ZnBeS2 (P-4m2): setting the minimum direct gap by strain along [001] under uniaxial stress

Calculations with PBEsol, run in VASP, are used to find the strain along [001] under uniaxial stress at which ZnBeS2 (P-4m2) has a minimum direct gap of 3.023 eV to within 0.005 eV. The available settings are limited to -3.6, -2.4, -1.2 and 0 %.

At 0 %, the first result is 3.058 eV.
The first run used a setting at one end of the available range, and its value was too high. Only settings on one side therefore remain, and the next is -1.2 %, which gives 3.024 eV.
This is within the tolerance, so the search ends.